Calculations with LDA in GPAW are used to find the biaxial strain in the (001) plane at which ScAlGaN3 (Imm2) has a mean nearest-neighbour distance of 2.0516 Å, within 0.0010 Å. No settings other than -1, 0, +1 and +2 % can be used for runs.

A first run is made at 0 % and gives 2.0602 Å. The value obtained so far is too high. Since stretching a crystal usually moves its atoms apart, −1 % was run next, and 2.0509 Å was obtained. The result at −1 %, 2.0509 Å, is within the tolerance, so −1 % is taken as the answer. For exactly 2.0516 Å, interpolation between the runs indicates a setting of about −0.92 %.